### Target minimum direct gap search across crystals of space group C2/m

We search 11 crystals of space group C2/m for one with a minimum direct gap of 2.73 eV, give or take 0.10 eV, running r2SCAN in VASP for one candidate at a time.

The table lists the volume per atom of every candidate, taken from earlier calculations.

\begin{tabular}{lr}
\hline
candidate & volume per atom (Å³) \\
\hline
Y3Al4N7 & 11.411 \\
ZrGe3O8 & 10.198 \\
SiGe2 & 21.812 \\
SnPb3Te4 & 34.262 \\
LaAlAg2O4 & 14.914 \\
LaYO3 & 15.049 \\
ScGaN2 & 10.527 \\
ZrSi2GeO8 & 9.388 \\
KHgO & 25.046 \\
Ca2HgC3N6 & 14.424 \\
Sn5PbTe6 & 32.804 \\
\hline
\end{tabular}

For crystals of space group C2/m, earlier results link a larger volume per atom to a smaller minimum direct gap in most cases. That guides which candidate comes next.

1. KHgO goes first, with a minimum direct gap of 1.24 eV.
2. Below target, so a smaller volume per atom is next: Ca2HgC3N6 (14.424 Å³) gives 2.14 eV.
3. Too low. We pick ZrGe3O8 with a smaller volume per atom of 10.198 Å³ and obtain 2.66 eV.

This crystal fits 2.73 eV, so the search closes after three runs.